# Finding the biaxial strain in the (0001) plane that gives MoSe2 (P6_3/mmc) its wanted minimum direct gap

This search targets a minimum direct gap of 1.338 eV, within 0.020 eV, for MoSe2 (P6_3/mmc). The variable is the biaxial strain in the (0001) plane, and PBE calculations in CP2K 2026.2 supply each value. The crystal structures rest on a relaxation with PBE+D3(BJ), carried out before the present calculations. Runs are available at -1.6, -0.8, 0, +0.8 and +1.6 % and at no other settings.

At 0 %, the first calculation yields 1.475 eV.

The value lies above the target. One run alone does not reveal the direction, so we try +0.8 % next and obtain 1.400 eV.

A straight line through the last two runs reaches the target at about +1.46 %. The nearest available setting is +1.6 %, and it gives 1.329 eV.

The value now falls within the tolerance, which ends the search after three runs.